# Determination of the biaxial strain in the (110) plane at which GeO2 (rutile) attains a specified band gap

A value of the biaxial strain in the (110) plane is sought for which GeO2 (rutile) has a band gap of 0.84 eV, within 0.03 eV. The band gap is calculated with PBE using VASP 6.6.1. Only the settings 0, +0.75, +1.5 and +2.25 % can be used for runs.

Starting at +0.75 %, the calculation yields 1.02 eV. The value is above the target, and the direction of change is not yet known, so 0 % is tried next. It gives 1.20 eV. On a straight line through the last two results the target lies near +1.50 %. This is approximated by +1.5 %, which gives 0.84 eV. With this result inside the tolerance, the search is complete after three runs.